The task is to find, among 15 films with (11-20) faces that contain oxygen, one with a work function of 4.4 eV within 0.1 eV. Each candidate is calculated in turn with PBE in VASP.

Given data: the mean nearest-neighbour distance of every candidate, taken from earlier calculations.

```json
[
  {"candidate": "Li2IrReO6(11-20)", "crystal structure": "R-3", "film": "7.7 Å", "mean nearest-neighbour distance (Å)": 1.886},
  {"candidate": "Ga2CO(11-20)", "crystal structure": "P3m1", "film": "10.0 Å", "mean nearest-neighbour distance (Å)": 1.947},
  {"candidate": "MgPtO2(11-20)", "crystal structure": "R-3m", "film": "4.5 Å", "mean nearest-neighbour distance (Å)": 1.952},
  {"candidate": "Ti5S3O2(11-20)", "crystal structure": "–", "film": "8 Å, O at the surface", "mean nearest-neighbour distance (Å)": 2.246},
  {"candidate": "LiCoO2(11-20)", "crystal structure": "P6_3mc", "film": "4.3 Å", "mean nearest-neighbour distance (Å)": 1.842},
  {"candidate": "CoPtO2(11-20)", "crystal structure": "R-3m", "film": "4.3 Å", "mean nearest-neighbour distance (Å)": 1.888},
  {"candidate": "CoPtSeO(11-20)", "crystal structure": "R3m", "film": "4.7 Å", "mean nearest-neighbour distance (Å)": 2.020},
  {"candidate": "Mg3SeO2(11-20)", "crystal structure": "P-3m1", "film": "9.9 Å", "mean nearest-neighbour distance (Å)": 2.124},
  {"candidate": "MgNiO2(11-20)", "crystal structure": "R-3m", "film": "9.0 Å", "mean nearest-neighbour distance (Å)": 2.041},
  {"candidate": "TaWCO(11-20)", "crystal structure": "P3m1", "film": "7.6 Å", "mean nearest-neighbour distance (Å)": 2.007},
  {"candidate": "EuMnO2(11-20)", "crystal structure": "R-3m", "film": "3.4 Å", "mean nearest-neighbour distance (Å)": 2.053},
  {"candidate": "CoPdO2(11-20)", "crystal structure": "R-3m", "film": "8.6 Å", "mean nearest-neighbour distance (Å)": 1.906},
  {"candidate": "BaHfO2(11-20)", "crystal structure": "R3m", "film": "3.7 Å", "mean nearest-neighbour distance (Å)": 2.098},
  {"candidate": "LiNiIO6(11-20)", "crystal structure": "P312", "film": "5.0 Å", "mean nearest-neighbour distance (Å)": 1.832},
  {"candidate": "PrCuO2(11-20)", "crystal structure": "R-3m", "film": "3.7 Å", "mean nearest-neighbour distance (Å)": 1.905}
]
```

Since earlier results for films with (11-20) faces that contain oxygen mostly pair a larger mean nearest-neighbour distance with a smaller work function, this trend directs the search.

Starting with BaHfO2(11-20), the result is 2.1 eV.

The result lies below the target, so CoPtO2(11-20), whose mean nearest-neighbour distance is smaller at 1.888 Å, is tried. It gives 4.8 eV.

From the last two results, a linear estimate points to a mean nearest-neighbour distance of about 1.919 Å. Of the remaining crystals, CoPdO2(11-20), at 1.906 Å, is nearest. It gives 4.7 eV.

That is too high, so a crystal with a larger mean nearest-neighbour distance comes next: Ga2CO(11-20), with a mean nearest-neighbour distance of 1.947 Å. It gives 4.9 eV.

The result for Ga2CO(11-20) moved away from the target, against the rule of thumb, so mean nearest-neighbour distance is not all that counts. The search continues. Since the value is too high, the search moves to a larger mean nearest-neighbour distance. The choice is TaWCO(11-20) (2.007 Å), which gives 4.2 eV.

Since the value is too low, the search moves to a smaller mean nearest-neighbour distance. The choice is MgPtO2(11-20) (1.952 Å), which gives 4.4 eV.

Match found. The search is complete after six runs.